Out of 10 crystals of space group Cm, the search looks for one with a volume per atom of 21.2 Å³ ± 0.7 Å³. Each candidate is calculated in turn with PBE+D3 in CP2K. Listed below is the mean atomic mass of each candidate, which is known beforehand.

| candidate | mean atomic mass (u) |
|---|---|
| MgGe2PbN4 | 54 |
| Bi3SbTe5Se | 147 |
| BiSb3S6 | 77 |
| SiGe7 | 67 |
| Si3GeC2 | 30 |
| Ga2BSbAs2 | 70 |
| In2AsP | 84 |
| MgCd5O6 | 57 |
| CuAg2TeS3I | 79 |
| Bi3SbTe3Se2S | 132 |

Earlier results for crystals of space group Cm show that those with a higher mean atomic mass mostly have a larger volume per atom. This guides the choice of the next candidate.

1. The first calculation, for MgGe2PbN4, yields 14.4 Å³.
2. This result is too low. A crystal with a higher mean atomic mass is therefore next. This is In2AsP, with a mean atomic mass of 84 u. It gives 27.5 Å³.
3. The straight line through the two most recent results reaches the target at a mean atomic mass of about 70 u. Ga2BSbAs2, whose mean atomic mass of 70 u is nearest, yields 21.6 Å³.

As the result falls within the tolerance, this crystal is the one the search was for.